The question here is at which share of Ge replaced by Al the density of Hf2Ge (I4/mcm) reaches 12.2 g/cm³, within 0.1 g/cm³. We answer it with PBEsol calculations in VASP. We can run the calculation at 0, 25, 50, 75 and 100 %, and at no other setting.

At 75 %, the first calculation gives 11.2 g/cm³.

Too low so far. We need a second point to see the trend, and a run at 50 % gives 11.7 g/cm³.

The last two points, joined by a straight line, suggest about 25 %. We take the nearest available setting, 25 %, which gives 12.2 g/cm³.

Since this is within the tolerance, we stop here.